**Finding the pressure at which CrMo3CN3 (Pm) reaches a given lattice parameter c**

We want to find the pressure that brings the lattice parameter c of CrMo3CN3 (Pm) to 5.5899 Å, with a tolerance of 0.0010 Å, using SCAN calculations in VASP 6.6.1. Runs are available only at 0, 1.5, 3 and 6 GPa, and no intermediate settings may be used.

A first calculation at 0 GPa yields 5.6048 Å.

At this stage the value is too high. It is known that pressure usually shortens the lattice parameters, and so the setting 3 GPa should bring the value closer to the target. The run gives 5.5905 Å. Since this is close enough to the target of 5.5899 Å, no further runs are needed.